Search for a target minimum direct gap among crystals of space group R-3m

Among 10 crystals of space group R-3m, a crystal is sought whose minimum direct gap equals 2.93 eV, within 0.10 eV. Each candidate is calculated in turn with r2SCAN in the unnamed code. For the relaxation of the structures, which was done first, PBE was used. The table below gives the mean atomic mass of each candidate, which is available in advance.

```
candidate    mean atomic mass (u)
CuAg3Br4                    88.35
CuAg3I4                    111.84
Cs4TaBiCl12                 74.83
Mg6ZnS7                     31.12
Mg4CdO5                     28.96
Pb4SeS3                    125.49
HfSnO4                      60.20
Mg4ZnO5                     24.26
CuAg3Cl4                    66.12
HfTiO4                      48.39
```

For crystals of space group R-3m, earlier results indicate that the minimum direct gap is mostly smaller where the mean atomic mass is higher. This trend guides the choice.

Calculation begins with Pb4SeS3, which gives 0.74 eV.

Since the result falls short of the target, the next candidate is CuAg3Cl4, with a lower mean atomic mass of 66.12 u. Its result is 0.41 eV.

The result for CuAg3Cl4 moved away from the target, against the rule of thumb, so the mean atomic mass is not all that determines the outcome. The search continues. A lower mean atomic mass is needed after this low result, and Mg4ZnO5, at 24.26 u, is calculated next, giving 3.97 eV.

From a straight line through the two latest points, a mean atomic mass of about 36.49 u is expected to meet the target. Next comes Mg6ZnS7, whose mean atomic mass of 31.12 u is the closest available, with a result of 2.78 eV.

Joining the last two results by a straight line gives a mean atomic mass of roughly 30.26 u for the target. With a mean atomic mass of 28.96 u, Mg4CdO5 is the closest of those left, and its result is 2.93 eV.

The result matches the target of 2.93 eV within the tolerance, so this is the crystal that was looked for.